# Searching crystals that contain tellurium for a target Young's modulus

Target: Young's modulus of 87 GPa ± 2 GPa among 8 crystals that contain tellurium. Candidates are calculated one by one with PET-MAD-S 1.6 in UPET. From earlier calculations, the volume per atom of each candidate is known:

```
candidate           volume per atom (Å³)
Zn6Te5S (P-4m2)                    26.90
Mg2Zn2TeSeS2 (Pm)                  24.20
Zn3Hg3Te5Se (P3m1)                 30.96
Re3MoTe4S4 (R3m)                   21.56
Mg5Te3Se2 (R-3m)                   23.90
Cd3TeSeS (Cm)                      29.57
AgInTe2 (R3m)                      34.12
Mg2Cd3Te4S (Cm)                    32.17
```

Among crystals that contain tellurium, a larger volume per atom has mostly gone with a lower Young's modulus in earlier results. The search uses this to pick candidates.

1. First candidate: Cd3TeSeS, Young's modulus 38 GPa.
2. To bring the value up, Re3MoTe4S4 is chosen for its smaller volume per atom (21.56 Å³). Result: 85 GPa.

This crystal matches the target within the tolerance, which ends the search after two runs.